The aim of this search is to identify, among 10 crystals of space group R-3m that contain arsenic, one whose density equals 6.17 g/cm³ to within 0.30 g/cm³. Each candidate was calculated individually with VASP 6.6.1 at the PBEsol level.

Known values of mean atomic mass for the candidates are collected in the table below.

| candidate | mean atomic mass (u) |
|---|---|
| Mg6As3P | 40.16 |
| Hg6Sb3As | 164.37 |
| Fe6GeAs | 60.33 |
| Os6GeAs | 161.12 |
| SrSn2As2 | 94.98 |
| YScAl2As4 | 60.94 |
| Li4AsCl | 23.02 |
| KAsF6 | 28.50 |
| KSn2As2 | 85.27 |
| CuAsTe2 | 98.42 |

Previous results for crystals of space group R-3m that contain arsenic show a general tendency for the density to be higher when the mean atomic mass is higher, and candidates were chosen with this in mind.

We began with KSn2As2, obtaining a density of 5.08 g/cm³. As the result falls short of the target, we turned to CuAsTe2, whose mean atomic mass is higher (98.42 u). The calculated value is 7.35 g/cm³. The last two results, connected by a straight line, point to a mean atomic mass of around 91.58 u. Of those remaining, SrSn2As2 lies nearest at 94.98 u and yields 5.81 g/cm³. After three runs, the search was stopped without a match. On the basis of the results obtained and the rule used to guide the search, the crystal sought should have a mean atomic mass between 94.98 u and 98.42 u, but none of the untried candidates falls within this range. The closest value found was that of SrSn2As2, at 5.81 g/cm³.